# Searching among crystals of space group C2 for a chosen formation energy

Among 12 crystals of space group C2, we look for one whose formation energy is −0.6604 eV/atom, to within 0.0600 eV/atom. Each candidate is calculated separately with r2SCAN, using VASP. Earlier calculations provide the mean nearest-neighbour distance of every candidate, which we collect here.

```
candidate	mean nearest-neighbour distance (Å)
Sc2In2P3F3	2.265
Cu5Au3O4	1.897
YSc4Al4GaN10	2.097
ZrTi2NbSi6Ge2	2.577
AlIn3Ag4Te8	2.748
Zr2Hf3Ti2Si5	2.723
Sc2In2N3F3	2.090
LuYGe2O7	1.837
Ti2TaNbV2N6	2.086
In5As3P2	2.585
In2Cu2Te3S	2.469
MgCu2GeSe2S2	2.322
```

The choice is guided by what earlier results show for crystals of space group C2. Within this group, a larger mean nearest-neighbour distance mostly comes with a higher formation energy. We start the search with In5As3P2 and obtain −0.3822 eV/atom. This is too high, so we turn to a crystal with a smaller mean nearest-neighbour distance: In2Cu2Te3S, whose mean nearest-neighbour distance is 2.469 Å. It gives −0.4200 eV/atom. That lies above the target, so we look for a smaller mean nearest-neighbour distance. The choice is MgCu2GeSe2S2, whose mean nearest-neighbour distance is 2.322 Å, and the result is −0.6587 eV/atom. This crystal is the one we were looking for, so the search ends here.